### Finding a target volume per atom within crystals of four elements

Using rVV10 in the unnamed plane-wave code, we calculate the volume per atom of 11 crystals of four elements one by one until a value of 23.466 Å³, within 0.800 Å³, is found.

The following table gives the mean atomic mass, which is known for all candidates.

\begin{tabular}{lrr}
\hline
candidate & structure & mean atomic mass (u) \\
\hline
Pt2Sn2Se5S3 & Pm & 93 \\
GeBiSbS4 & R3m & 76 \\
GeSnI2Br2 & P2/m & 101 \\
GaIn3Se3S & P3m1 & 85 \\
TiSnSe2S2 & P3m1 & 65 \\
H2C5S2N2 & P2\_1/c & 14 \\
ScBiSb2Te6 & Cm & 126 \\
AgPbBrO & P4/nmm & 103 \\
Al5InSbN5 & P3m1 & 37 \\
YAlBN3 & P-3m1 & 28 \\
CdSnTeSe2 & R3m & 103 \\
\hline
\end{tabular}

In crystals of four elements, as earlier results show, those with a higher mean atomic mass mostly also have a larger volume per atom. The search is directed accordingly. A first calculation for GeSnI2Br2 yields 35.434 Å³. With the result above the target, we continue with Al5InSbN5, whose mean atomic mass is lower at 37 u. It gives 14.353 Å³. The last two results define a straight line that reaches the target at a mean atomic mass of about 65 u. The nearest candidate still available is TiSnSe2S2, with 65 u, and its result is 23.347 Å³. No further crystals need to be examined, since this one meets the target within the tolerance.